### Finding the biaxial strain in the (100) plane at which La2CuO4 (I4/mmm) reaches a chosen volume per atom

To see at which biaxial strain in the (100) plane La2CuO4 (I4/mmm) attains a volume per atom of 13.905 Å³, within 0.020 Å³, we run a sequence of calculations with PBEsol in Quantum ESPRESSO. We should keep in mind that runs can only be made at the following settings: -0.8, 0, +0.8 and +1.6 %.

The first calculation is done at 0 %. It gives 14.034 Å³. The value so far is too high. Since stretching a crystal usually gives it more volume, the next setting should lie on the side this indicates, and so we take -0.8 %, which gives 13.912 Å³. That meets the tolerance, and we can stop after two runs.